The question for SrCaSi (Pnma) is at which pressure its volume per atom reaches 25.755 Å³, within 0.200 Å³. We are answering it with r2SCAN calculations in the unnamed plane-wave code. The available settings are 0, 2, 4 and 8 GPa, and nothing in between can be run.

First up is the run at 0 GPa, which gives 30.284 Å³.

Our current value is too high, and pressure lowers the volume per atom. That tells us which side to search, so the next setting was 4 GPa, giving 27.641 Å³.

From the last two points, a straight line hits the target at roughly 6.9 GPa. The closest setting on offer is 8 GPa, with a result of 25.743 Å³.

With that inside the tolerance, we can stop. The search used three runs altogether.